This search goes through 12 crystals of space group I4mm to find one with a mean nearest-neighbour distance of 2.385 Å within 0.030 Å. The calculations use PET-OMAD-S in UPET 0.3.1, one crystal at a time. Each candidate's mean atomic mass, which is known beforehand, is given below.

```
candidate      mean atomic mass (u)
Hf2TiNb2N5                       66
Cd4PbSe2S3                       91
ZrHf2C2N                         81
ScBiTeO2                         83
HfWO5                            63
In2PdSn2                        115
TaNbWC3                          82
Zr3HfSi4Se2S2                    66
Zr2NbCN2                         53
YSc3InN5                         41
AlCuRu                           64
Sn2Pb3Te4Se                     145
```

Among crystals of space group I4mm, a higher mean atomic mass has mostly gone together with a larger mean nearest-neighbour distance in earlier results. The search uses this as a guide.

1. The first candidate is Hf2TiNb2N5, and its mean nearest-neighbour distance comes out as 2.161 Å.
2. This is too low, so a crystal with a higher mean atomic mass is next: ScBiTeO2, whose mean atomic mass is 83 u. It gives 2.387 Å.

This crystal therefore meets the requirement, which completes the search.